### Which pressure gives HgS (P3_121) the volume per atom we want?

For HgS (P3_121), the aim is a volume per atom of 20.1 Å³, within 0.1 Å³. The question is what pressure gets there, and PBEsol calculations in GPAW answer it. The search is confined to 0, 1, 2 and 4 GPa, as these are the only settings at which runs can be made.

To begin with, a calculation at 0 GPa yields 20.6 Å³. The result so far is too high, and physics points the way: pressure lowers the volume per atom. Moving accordingly to 2 GPa gives 20.0 Å³. With that, the target of 20.1 Å³ is met within the tolerance after two runs.